The question is at which biaxial strain in the (001) plane the density of Fe3Ni5 (Pmm2) reaches 8.56 g/cm³, within 0.01 g/cm³. I answer it with PET-OMat-S calculations in UPET 0.3.1. The set of settings I can compute is fixed to -1, -0.5, 0, +0.5 and +1 %, and no other setting can be checked.

I begin with a run at -0.5 % and obtain 8.67 g/cm³.

The result so far is too high. Since stretching a crystal usually lowers its density, I move to 0 %, which gives 8.61 g/cm³.

I estimate the target at about +0.42 % with a straight line through the previous two runs. Running at +0.5 %, the nearest setting, I obtain 8.56 g/cm³.

The result lies within the tolerance. I end the search after three runs.